# Matching a required formation energy within a set of crystals that contain magnesium

The task was to find which of 11 crystals that contain magnesium has a formation energy of -1.057 eV/atom, within 0.070 eV/atom. The formation energy was calculated for one candidate at a time with SevenNet-l3i5 in SevenNet 0.13.0.

Previously calculated volumes per atom of the candidates are listed below.

```
candidate	structure	volume per atom (Å³)
MgCd2TeO6	Fm-3m	12.30
Mg3HgF8	C2/m	12.71
MgGa2O4	I4/mmm	11.00
Mg14SiSb	Amm2	22.48
Mg2TiGeO6	C2/m	9.74
MgZn2CdO4	P1	13.41
Mg2SiO4	Pnma	10.71
Mg2ScPO2	I4/mmm	13.70
Mg4TeSeS2	P3m1	26.63
Mg3ZnSe4	P4/mmm	20.56
Mg2TiO4	I-42d	13.04
```

Previous results for crystals that contain magnesium had shown that a larger volume per atom was mostly accompanied by a higher formation energy, and the next pick was based on this. A first calculation for MgCd2TeO6 returned -1.241 eV/atom. With the result too low, the search moved to a larger volume per atom: MgZn2CdO4 (13.41 Å³), which gave -1.612 eV/atom. The result for MgZn2CdO4 moved away from the target, contrary to the rule of thumb, so the volume per atom was not all that counted. The search continued. Since the value fell short of the target, Mg2ScPO2 was chosen for its larger volume per atom of 13.70 Å³. The result was -2.124 eV/atom. For Mg2ScPO2, the value went the wrong way despite the volume per atom. Other factors evidently played a part, and the search went on. To bring the value up, a larger volume per atom was needed. Mg14SiSb, at 22.48 Å³, was calculated and returned 0.015 eV/atom. With the result too high, the search moved to a smaller volume per atom: Mg3ZnSe4 (20.56 Å³), which gave -1.010 eV/atom. This crystal satisfied the criterion, and the search was closed.